The question addressed here was at which biaxial strain in the (001) plane the mean nearest-neighbour distance of Ta2O5 (Pmmn) would equal 1.9459 Å to within 0.0010 Å. It was answered with PBEsol calculations in VASP. The grid of settings comprised 0, +0.75, +1.5 and +2.25 % only.

Starting at 0 %, we obtained 1.9308 Å. The result was too low. It is known that stretching a crystal usually moves its atoms apart. The search therefore moved to +0.75 %, and this run gave 1.9454 Å. This was within the tolerance, and the search ended.